A search among crystals that contain aluminium for a prescribed bulk modulus

The target is a bulk modulus of 77 GPa ± 5 GPa. Among 15 crystals that contain aluminium, candidates are calculated one by one using PET-OMAD-S (UPET).

Earlier calculations give the volume per atom of each candidate:

```
candidate    structure  volume per atom (Å³)
MgAl4SnN6           Cm                  11.5
TiAl3       Cu3Au type                  15.4
AlP          rock salt                  15.9
HfAlAu2        Heusler                  17.5
AlIn2SbAs2          Cm                  28.2
Al3InAs3P         Pmm2                  23.4
Y2AlInN4          P2/m                  12.3
AlInSbP           Pmm2                  26.9
TiAl2Ru          F-43m                  14.3
Sc3AlC           Pm-3m                  17.8
ScAlInAs3         Imm2                  26.2
Mg2AlAgTe4       I-42m                  31.6
Al3GaIn4N8        P3m1                  13.0
Al3As2P             Cc                  22.0
AlGa2AsP2        I-4m2                  21.1
```

Previous results for crystals that contain aluminium establish a tendency for the bulk modulus to be lower where the volume per atom is larger. The search makes use of this. The first candidate, Al3InAs3P, gives a bulk modulus of 67 GPa. The result is too low. Next is a crystal with a smaller volume per atom: AlGa2AsP2, with 21.1 Å³. It gives 75 GPa. The crystal therefore matches the target of 77 GPa within tolerance, after two runs.